This section describes a search for the biaxial strain in the (100) plane that brings the density of Sr2TiO4 (I4/mmm) to 4.958 g/cm³, within 0.010 g/cm³. All runs use r2SCAN in the unnamed plane-wave code. The set of admissible settings is restricted to -1.5, -0.75, 0, +0.75 and +1.5 %.

The search begins at 0 %, where the result is 5.011 g/cm³. At this stage the result is too high. It is known that stretching a crystal usually lowers its density. The search therefore moves to +1.5 %, where the calculated value is 4.903 g/cm³. A straight line through the last two runs reaches the target at about +0.74 %. The nearest available setting is +0.75 %, which gives 4.957 g/cm³. As this lies within the tolerance, the search terminates here.

The table below lists each of the runs described above in the sequence in which they were carried out.

| strain (%) | density (g/cm³) |
|---|---|
| 0 | 5.011 |
| 1.5 | 4.903 |
| 0.75 | 4.957 |